Which of 9 crystals that contain selenium has a band gap of 2.3 eV, within 0.1 eV, is examined here with GLLB-SC in GPAW, the band gap being calculated for one candidate at a time. The calculations were carried out on structures that had already been relaxed with PBEsol. The following table gives the mean atomic mass of every candidate, which is known in advance.

| candidate | mean atomic mass (u) |
|---|---|
| ZnPbSe2 (R3m) | 107.63 |
| MgZn2Te2Se (Imm2) | 81.54 |
| Mg3Se2S (Cmc2_1) | 43.82 |
| Zn5CdTeSeS4 (Cm) | 64.51 |
| Zn2CdSe2S (P3m1) | 72.20 |
| K2Se (antifluorite) | 52.39 |
| Sn2SeS3 (Ima2) | 68.76 |
| SiSnSe4 (C2) | 77.11 |
| Cd4TeSeS2 (I-42m) | 90.04 |

The choice of candidates was guided by earlier results for crystals that contain selenium, according to which those with a higher mean atomic mass mostly show a smaller band gap. A value of 1.4 eV is found for the first candidate, ZnPbSe2. To raise the result, a crystal with a lower mean atomic mass is selected: Cd4TeSeS2 (90.04 u). Its calculation yields 1.6 eV. This result is too low, so a crystal with a lower mean atomic mass is taken next: MgZn2Te2Se, with a mean atomic mass of 81.54 u. It gives 2.2 eV. The target of 2.3 eV is reached within the tolerance, and the search was completed after three runs with this crystal.